Among 13 crystals of space group Cmmm, the aim is one with a maximum zone-centre phonon frequency without LO shift of 761.3 cm⁻¹, within 6.0 cm⁻¹. Candidates are calculated one after another with SevenNet-l3i5+D3(BJ) in SevenNet. For each candidate, the mean nearest-neighbour distance is known from previous calculations:

```
candidate   mean nearest-neighbour distance (Å)
AlCuF4                                     1.87
HfTi2Pb3O9                                 2.10
GePbO4                                     1.96
SnSiO4                                     1.84
Ti2SnPb3O9                                 2.10
TiSiO4                                     1.83
SiGeO4                                     1.81
ZrGeO4                                     1.95
HfGeO4                                     1.94
ZrHfO4                                     2.09
HfSiO4                                     1.85
SiGeSn2O8                                  1.87
BiSbO4                                     2.06
```

Among crystals of space group Cmmm, a larger mean nearest-neighbour distance has mostly gone with a lower maximum zone-centre phonon frequency without LO shift in earlier results. That guided the choice here.

The first candidate is SnSiO4, with a maximum zone-centre phonon frequency without LO shift of 822.5 cm⁻¹. Above the target. HfGeO4 has a larger mean nearest-neighbour distance, 1.94 Å, and gives 775.6 cm⁻¹. The last two results give a linear estimate of about 1.97 Å for the mean nearest-neighbour distance. Among the remaining candidates, GePbO4 is nearest at 1.96 Å. It gives 677.1 cm⁻¹. The linear estimate from the last two results is a mean nearest-neighbour distance of about 1.94 Å. The closest remaining candidate is ZrGeO4, at 1.95 Å, giving 758.5 cm⁻¹. This is the crystal in question. The search is finished after four runs.